The target is a formation energy of -1.29 eV/atom, with a tolerance of 0.10 eV/atom. There are 15 crystals that contain niobium to choose from. We calculate them one at a time, with PBEsol in Quantum ESPRESSO.

The mean atomic mass does not need to be calculated. The table below gives it for every candidate.

| candidate | structure | mean atomic mass (u) |
|---|---|---|
| Zr2TiNbSi4 | Pmmm | 54 |
| HfTa2NbN4 | Pmm2 | 86 |
| TaNbO5 | Cm | 51 |
| Ta3NbC4 | C2/m | 85 |
| Hf5NbN6 | C2/m | 89 |
| TiNb7N8 | Pmmm | 51 |
| NbAl2W5 | P-4m2 | 133 |
| Nb7Au | Im-3m | 106 |
| Ta2NbVO8 | Cmm2 | 53 |
| Nb2W3Mo3 | R-3m | 128 |
| Ta2NbN3 | Imm2 | 83 |
| KSrZrNbO6 | P4/nmm | 41 |
| HfNbN2 | P4/mmm | 75 |
| NbAlO4 | C2/c | 31 |
| Mg2ScNbO6 | Pmm2 | 28 |

Here is a useful pattern from earlier results. Among crystals that contain niobium, the formation energy is mostly higher when the mean atomic mass is higher. This guides the search.

Let us begin with NbAlO4. Its formation energy is -2.86 eV/atom. The result is below what we want. We turn to Ta2NbN3, which has a higher mean atomic mass of 83 u. Its calculation gives -1.37 eV/atom. This crystal is the one we wanted. The search ends after two runs.